At what biaxial strain in the (001) plane does the volume per atom of InAlSb2 (P-4m2) reach 31.05 Å³, within 0.03 Å³? Calculations with PET-OMAD-S in UPET answer this. The available settings are -2.25, -1.5, -0.75 and 0 %. No others can be computed.

Start at 0 %. This gives 31.72 Å³. So far the result is too high. We know that stretching a crystal usually gives it more volume. That points to −1.5 %, which gives 31.26 Å³. A straight line through the last two results points to −2.18 %. The nearest setting we can use is −2.25 %. It gives 31.05 Å³. Close enough to the target of 31.05 Å³. The search ends after three runs.